Searching bismuth-doped crystals for a target change in volume per atom

This search looks among 11 bismuth-doped crystals for one whose change in volume per atom equals 2.14 %, within 0.20 %. Candidates are calculated one after the other with PET-OMat-S in UPET.

Previous calculations have determined the distance to the site's neighbours of each candidate. These values are collected in the table below.

```
candidate   crystal structure                      defect  mean distance to neighbours (Å)
AuSb2                    Pa-3  Bi-doped, cell of 24 atoms                            2.934
MgPbTeSe                  R3m  Bi-doped, cell of 28 atoms                            3.127
TaW5Mo2                    Pm  Bi-doped, cell of 32 atoms                            2.848
Si2GeC                  P-4m2  Bi-doped, cell of 32 atoms                            2.742
SiGeSn                   P3m1  Bi-doped, cell of 24 atoms                            2.841
Ca2SnO4                  Pbam  Bi-doped, cell of 28 atoms                            2.278
Ga4FeAgSe8                 C2  Bi-doped, cell of 28 atoms                            2.790
Si2GeSn                  P3m1  Bi-doped, cell of 36 atoms                            2.802
Cd2SiGeO6                  R3  Bi-doped, cell of 40 atoms                            2.233
ZrHfGe2O8                 I-4  Bi-doped, cell of 24 atoms                            2.141
Si3GeC2                Cmc2_1  Bi-doped, cell of 24 atoms                            2.675
```

Earlier results for bismuth-doped crystals show that those with a larger distance to the site's neighbours mostly have a smaller change in volume per atom. The next candidate is chosen with this in mind.

1. For the first candidate, Bi-doped Ca2SnO4, the calculation gives 2.43 %.
2. Because the value is too high, the search turns to Bi-doped Si3GeC2, which has a larger distance to the site's neighbours (2.675 Å). The calculation gives 2.65 %.
3. Contrary to the rule of thumb, Bi-doped Si3GeC2 lies further from the target than the previous candidate. This shows that the distance to the site's neighbours is not the only factor, and the search goes on. Since the value is too high, a candidate with a larger distance to the site's neighbours is chosen next. This is Bi-doped Ga4FeAgSe8, whose distance to the site's neighbours is 2.790 Å, and its result is 2.02 %.

This value matches 2.14 % within the tolerance, so this crystal is the one that was looked for.